One at a time, 11 crystals that contain carbon are calculated with PET-OMAD-S in UPET until one gives a transverse speed of sound of 3.982 km/s within 0.070 km/s. From earlier calculations, the volume per atom of every candidate is already known and is given in the following table.

```
candidate         volume per atom (Å³)
TiRuMo2CN (Imm2)                  11.8
Si9GeC2 (Cm)                      16.4
VSi3C4 (P3m1)                     10.6
Si3Ge7C2 (Cm)                     17.9
TiTaC2 (P4/mmm)                   10.4
Ta4BC (P4/nbm)                    13.0
Mo2Si5C7 (R3m)                    11.0
NbSiC2 (P6_3mc)                   12.2
KTeCN (Pbcm)                      25.2
Si5Ge4C (R3m)                     18.8
Zr2Hf3C2N3 (Cm)                   11.9
```

Within crystals that contain carbon, previous results link a larger volume per atom mostly to a lower transverse speed of sound. The next candidate is chosen with this in mind. The calculation for KTeCN comes first and returns 1.427 km/s. A smaller volume per atom is needed, and Ta4BC (13.0 Å³) is calculated next, returning 3.034 km/s. Since the value is too low, TiTaC2 is tried next, having a smaller volume per atom of 10.4 Å³. It yields 4.125 km/s. The linear estimate for volume per atom is about 10.7 Å³. Of the remaining candidates, VSi3C4 (10.6 Å³) is nearest and returns 5.846 km/s. Against expectation, VSi3C4 moves the result away from the target, so more than volume per atom is at work. The search proceeds. Next is NbSiC2, whose volume per atom of 12.2 Å³ is larger. Its result is 3.935 km/s. Since this agrees with the target of 3.982 km/s, the search ends with this crystal.